The aim is to find the share of Te replaced by S at which the lattice parameter b of GeTe (single layer) reaches 5.92 Å, within 0.01 Å. This is determined by calculations with PBE in VASP. The admissible settings for a run are limited to 0, 16.7, 50, 83.3 and 100 %.

The search begins at 83.3 %, where the result is 5.86 Å. Since the value is too low and its dependence on the setting is not yet known, a further run is made at 100 %. It gives 5.81 Å. The straight line through the two most recent points crosses the target at about 63 %. A run at 50 %, the nearest available setting, gives 5.92 Å. The result 5.92 Å at 50 % meets the target, and the search ends after three runs.